The runs below search for the share of In replaced by Ga that gives In8Se5S3 (single layer) a formation energy of -0.547 eV/atom, allowing 0.004 eV/atom either way. They were done with PBE in VASP 6.6.1. Calculations exist at 0, 25, 50, 87.5 and 100 %. Settings in between were not run.

At 0 %, the first calculation gives -0.520 eV/atom. The search started at one end of the available settings. That first value is too high, so the remaining candidates all lie on one side, and 25 % comes next. Its result is -0.528 eV/atom.

The last two runs define a straight line that meets the target at about 84 %. The nearest setting available is 87.5 %, where the calculation gives -0.586 eV/atom. A linear estimate from the last two runs gives about 45 %. The next run is therefore at 50 %, the nearest available setting, and the result is -0.546 eV/atom. That lies close enough to the target of -0.547 eV/atom, so no further runs are needed.